The aim here is to identify, among 9 crystals that contain lutetium, a crystal whose effective hole mass equals 1.133 mₑ within 0.070 mₑ. Candidates are calculated one after another with mBJ in VASP. The geometries were not optimised in this step, having previously been relaxed with PBEsol. Previous calculations supply the following values of the band gap for the candidates.

```
candidate   structure  band gap (eV)
RbLuTe2        I4/mcm            2.4
LuScO3          P-3m1            4.9
LuScO3            R3m            4.6
LuY5Ta2O14       C2/m            4.5
LuTa2AlO8          P2            5.0
Lu8Te3SO8      P4/mmm            1.5
Lu4MgHgS8       F-43m            2.1
LuTa2AlO8        Immm            3.7
LuTlTe2        I4/mcm            1.3
```

For crystals that contain lutetium, earlier results suggest that a larger band gap usually accompanies a larger effective hole mass, and the candidates are chosen with this in mind. For Lu8Te3SO8, the first candidate, the calculation yields 0.467 mₑ. Being too low, this value points to a crystal with a larger band gap. RbLuTe2, with 2.4 eV, is calculated next and gives 1.136 mₑ. This identifies the crystal sought, and the search concludes after two runs.